Pressure that gives GaCuSe2 (I-42d) the wanted density

Calculations with PBEsol+U in VASP are used to find a suitable pressure for GaCuSe2 (I-42d). The target is a density of 5.92 g/cm³. The tolerance is 0.01 g/cm³. Only the settings 0, 1, 2, 3 and 4 GPa are available for runs.

At 0 GPa, the first run gives 5.62 g/cm³.

The value so far is too low. Since pressure raises the density, the next setting is taken from the side this points to. That setting is 2 GPa. It gives 5.78 g/cm³.

Fitting a straight line to the last two runs gives an estimate of 3.7 GPa. The run is made at 4 GPa, the nearest available setting. The result is 5.92 g/cm³.

This value lies within the tolerance. The search is complete after three runs.